For Ti3Zn (Pmm2), the in-plane stress depends on the biaxial strain in the (001) plane. Runs with PBEsol in VASP 6.6.1 are used to find where it equals -1.40 GPa, within 0.30 GPa. The available runs are limited to -1.5, -0.75, +0.75 and +1.5 %.

A first calculation at +0.75 % gives 1.46 GPa.
The current value is too high. Since more stretching needs more tensile stress, the setting should move accordingly. The next run uses -0.75 %. Its value is -1.48 GPa.
This value is close enough to the target of -1.40 GPa. No further run is needed.